We ask which of 10 crystals that contain palladium has a density of states near the Fermi level of 0.165 states/eV per atom, within 0.009 states/eV per atom. We compute the density of states near the Fermi level for one candidate at a time with HSE06 in VASP 6.6.1. All structures had been relaxed with r2SCAN before these calculations. For guidance, the known mean atomic mass of each candidate appears below.

```
candidate             mean atomic mass (u)
Ga2Pd (antifluorite)                  82.0
CoNiPd2Si4 (Pm)                       55.4
Ti3Pd5 (P4/mmm)                       84.5
Hf3Pd5 (P4/mmm)                      133.4
In2Pd (antifluorite)                 112.0
NiPd2RuSi4 (Pm)                       60.6
CoNi2PdSi4 (Pm)                       49.4
CoNiPdSi6 (P3m1)                      43.6
ZnPdO2 (R-3m)                         50.9
InCuPd2 (Heusler)                     97.8
```

In earlier results for crystals that contain palladium, a higher mean atomic mass usually accompanies a higher density of states near the Fermi level. Candidates are chosen with this in mind. The search begins with Ga2Pd. Its density of states near the Fermi level is 0.303 states/eV per atom. The value lies above the target, so we move to a lower mean atomic mass. CoNi2PdSi4 has 49.4 u and gives 0.157 states/eV per atom. The target, 0.165 states/eV per atom, is thus met by this crystal. In total the search took two runs.